Among 11 crystals of the ReO3 type, one with an elastic constant C11 of 571.9 GPa, within 10.0 GPa, was sought. Candidates were calculated one after another with PET-MAD-S 1.6 in UPET 0.3.1.

Each candidate's mean nearest-neighbour distance, as obtained in earlier calculations, is given in the following table.

```
candidate,mean nearest-neighbour distance (Å)
ReO3,1.8731
TcO3,1.8662
WS3,2.3309
YF3,2.1736
ScF3,2.0152
OsO3,1.8658
InF3,2.0660
MoO3,1.8958
AlF3,1.7995
WSe3,2.4448
WO3,1.8978
```

The choice of candidates followed a trend seen in earlier results for crystals of the ReO3 type: where the mean nearest-neighbour distance was larger, the elastic constant C11 was mostly lower. First, WS3 was calculated. Its elastic constant C11 came out as 242.2 GPa. Too low. A smaller mean nearest-neighbour distance was sought, and WO3, at 1.8978 Å, gave 572.3 GPa. It matched 571.9 GPa within the tolerance, which identified it as the crystal looked for. The search took two runs.